**Finding the share of Ni replaced by Ir at which NiSi2 (fluorite) reaches a set linear thermal expansion coefficient at 300 K**

Search over share of Ni replaced by Ir for NiSi2 (fluorite). Target linear thermal expansion coefficient at 300 K: 8.46 ×10⁻⁶/K within 0.10 ×10⁻⁶/K. Each run is a PBEsol calculation in VASP. The choice is limited to 0, 25, 50 and 75 %. Runs at other settings are not possible.

First setting 0 %. The value comes out as 9.89 ×10⁻⁶/K. An extreme setting was used for the first run. The value it gave was too high. The search can only move one way from there. 50 % came next. It gave 8.04 ×10⁻⁶/K. The target lies between the results at 0 % and 50 %. The next run is at 25 %, between the two. It gives 8.40 ×10⁻⁶/K. This lies within the tolerance. The search ends.

The runs described so far are collected in the table below, first to last.

<table>
<tr><th>share replaced (%)</th><th>linear thermal expansion at 300 K (×10⁻⁶/K)</th></tr>
<tr><td>0</td><td>9.89</td></tr>
<tr><td>50</td><td>8.04</td></tr>
<tr><td>25</td><td>8.40</td></tr>
</table>